**Search among crystals of space group C2 for a set band gap**

There are 12 crystals of space group C2. We need one with a band gap of 3.047 eV within 0.100 eV. Each candidate is run separately with PBE in Quantum ESPRESSO 7.5. Structures were not relaxed in these runs. They had been relaxed earlier with PBEsol. The search starts from the known mean atomic mass of each crystal, listed here.

| candidate | mean atomic mass (u) |
|---|---|
| Si2Ge3SnN8 | 36 |
| TiSiO4 | 23 |
| ZrHf3Si6Ge2 | 78 |
| Sc2GaInB2N6 | 32 |
| Sc2Al2GaInN6 | 34 |
| Y4N3F3 | 45 |
| ZrHfTi2O8 | 41 |
| V2MnCuS7 | 40 |
| Ta2FeCuO7 | 54 |
| LuBiSb | 169 |
| Al8CoCu3 | 39 |
| Ta2W2MoN5 | 90 |

Earlier results for crystals of space group C2 show that a higher mean atomic mass mostly goes with a smaller band gap. This guides the choice.

1. V2MnCuS7 is calculated first and gives 0.000 eV.
2. The value falls short. A crystal with a lower mean atomic mass should help. TiSiO4, at 23 u, gives 3.950 eV.
3. A linear estimate puts the target at about 27 u in mean atomic mass. The nearest candidate left is Sc2GaInB2N6, with 32 u. Result: 1.707 eV.

Search closed. Based on the results so far and the search rule, the target crystal should have a mean atomic mass between 23 u and 32 u. No untried candidate falls in that range. The closest result was that of TiSiO4, at 3.950 eV.